The task: find the pressure that gives HfNiSi (half-Heusler) a volume per atom of 15.890 Å³, within 0.040 Å³. We use PBE in Quantum ESPRESSO 7.5. The available runs use 0, 2, 4 and 8 GPa, and nothing lies in between.

The first run, at 0 GPa, gives 16.289 Å³. So far the value is too high. We know that pressure lowers the volume per atom. This points to 4 GPa as the next setting, and it yields 15.886 Å³. That is close enough to the target of 15.890 Å³, and the search ends here.